## Selecting from crystals of three elements by band gap

Given 14 crystals of three elements, we look for one whose band gap equals 1.28 eV within 0.20 eV, calculating candidates one by one with evGW0@r2SCAN in VASP. The geometries used here come from an earlier relaxation with HSE06.

The candidates and their known mean atomic masses:

\begin{tabular}{lrr}
\hline
candidate & structure & mean atomic mass (u) \\
\hline
SrSnO3 & Imma & 50.9 \\
Ca2SnO4 & I4/mmm & 37.6 \\
MgAs3P & Pc & 56.0 \\
GaAlP2 & P3m1 & 39.7 \\
GaAlAs2 & P3m1 & 61.6 \\
InAlSb2 & P3m1 & 96.3 \\
InAgSe2 & I-42d & 95.2 \\
GaAlSb2 & P3m1 & 85.1 \\
SiC2N4 & Pn-3m & 15.4 \\
Ti3SiO8 & P3m1 & 25.0 \\
TaTlF8 & Amm2 & 53.7 \\
Sc2GaN3 & C2/c & 33.6 \\
NbInO4 & P2/c & 45.3 \\
AlInP2 & P3m1 & 50.9 \\
\hline
\end{tabular}

In earlier results for crystals of three elements, crystals with a higher mean atomic mass mostly have a smaller band gap. This rule, which applies to crystals of three elements, directs the search.

We begin with AlInP2 and obtain 2.38 eV. The value exceeds the target, so the choice moves to a higher mean atomic mass. GaAlAs2 (61.6 u) gives 1.84 eV. This result is too high. A crystal with a higher mean atomic mass is tried next. That is GaAlSb2, with a mean atomic mass of 85.1 u. It gives 1.11 eV. The condition is satisfied, and the search is complete after three runs.